### Screening crystals that contain carbon by formation energy

Which of these 10 crystals that contain carbon has a formation energy of -0.230 eV/atom, give or take 0.040 eV/atom? We work through them one by one with PBE runs in GPAW 26.7.0.

Below is the volume per atom per candidate, as found in earlier calculations.

| candidate | volume per atom (Å³) |
|---|---|
| NbAl4C4 (P-3m1) | 11.516 |
| Ti3SnC2 (P6_3/mmc) | 13.385 |
| HfTiC2 (C2/m) | 11.489 |
| Si4SnC5 (P3m1) | 11.642 |
| Ta5VC6 (Pmmm) | 10.935 |
| SnC6 (P6/mmm) | 17.224 |
| HfSi3Ge2C2 (Cmm2) | 16.468 |
| Nb2WCN2 (Immm) | 10.733 |
| ZrW2C3 (P-3m1) | 11.159 |
| Si2GeSnC2 (I-4m2) | 15.802 |

The choice is guided by earlier results for crystals that contain carbon, where a larger volume per atom mostly came with a higher formation energy. We started with Nb2WCN2. Its formation energy comes out at -0.542 eV/atom. Below target. Next is Si4SnC5, with a larger volume per atom (11.642 Å³). Result: 0.063 eV/atom. Drawing a straight line through the two latest points suggests a volume per atom near 11.202 Å³. So next is ZrW2C3 (11.159 Å³): -0.236 eV/atom. That settles it: this is the crystal we were looking for.